At which thickness of a film with (110) faces does the electron affinity of KCl (rock salt) come to 1.217 eV, within 0.005 eV? Calculations with HSE06 in VASP answer this. Before these calculations, the structures had been relaxed with another method, PBE. Keep in mind that calculations are possible at 6.8, 11.3, 15.8 and 20.3 Å only.

A first calculation at 20.3 Å yields 1.204 eV.

Since the starting setting was an extreme one and its result came out too low, the search can only move in one direction. Trying 15.8 Å gives 1.217 eV. The target of 1.217 eV is now met within the tolerance, and the search is complete.